### Determination of the pressure at which CdAu2Pt2Ge (P-6m2) attains a prescribed volume per atom

At which pressure does the volume per atom of CdAu2Pt2Ge (P-6m2) come to 17.39 Å³, within 0.02 Å³? Calculations with PBE, carried out in SIESTA 5.4.2, are used to answer this. The settings for which runs can be made are limited to 0, 1.5, 3 and 4.5 GPa. Values between or beyond these cannot be calculated.

The first run, at 0 GPa, gives 17.57 Å³. The current value is too high. It is known that pressure lowers the volume per atom, so the search continues with 3 GPa, which yields 17.23 Å³.

The straight line through the two most recent results meets the target at roughly 1.6 GPa. At 1.5 GPa, the nearest setting available, the result is 17.39 Å³. The result agrees with the target of 17.39 Å³ within the tolerance, so the search is complete after three runs.

All of the runs discussed above appear in the following table, in chronological order.

| pressure (GPa) | volume per atom (Å³) |
|---|---|
| 0 | 17.57 |
| 3 | 17.23 |
| 1.5 | 17.39 |